**Screening crystals that contain zirconium by minimum direct gap**

Which of 8 crystals that contain zirconium comes to a minimum direct gap of 2.151 eV, within 0.100 eV, is found by calculating the candidates one after another with HSE03 in VASP 6.6.1. The crystal structures used here had been relaxed beforehand with a different method, PBE+D3(BJ).

To guide the choice, the table below gives the mean atomic mass of each candidate, which is known in advance.

| candidate | structure | mean atomic mass (u) |
|---|---|---|
| ZrS2 | CdI2 type | 51.78 |
| ZrSe2 | CdI2 type | 83.06 |
| ZrTi3N4Cl4 | Cmm2 | 36.05 |
| ZrHf3Se5S3 | P3m1 | 93.14 |
| ZrHfSe4 | P2_1/m | 97.60 |
| ZrCl4 | P2/c | 46.60 |
| ZrV2H2O6 | P-3m1 | 26.47 |
| ZrSeS | P3m1 | 67.42 |

Previous results for crystals that contain zirconium point to a pattern. Those with a higher mean atomic mass tend to have a smaller minimum direct gap, and this pattern steers the search. Starting with ZrSeS, we find a minimum direct gap of 1.292 eV. This is too low, so the next candidate should have a lower mean atomic mass: ZrS2, with 51.78 u. It gives 2.082 eV. With this, the target of 2.151 eV is met within the tolerance, and the search among the crystals is over.